For CoSbS (P2_13), the question is which biaxial strain in the (001) plane gives a volume per atom of 15.689 Å³ within 0.030 Å³. Each run is a PBEsol calculation in VASP 6.6.1. Calculations are available only at -2.4, -1.6, -0.8 and 0 %.

First run: -2.4 %, giving 15.284 Å³. The last result is too low. As stretching a crystal usually gives it more volume, the next candidate is -0.8 %, whose run gives 15.677 Å³. This satisfies the tolerance. No more settings are tried.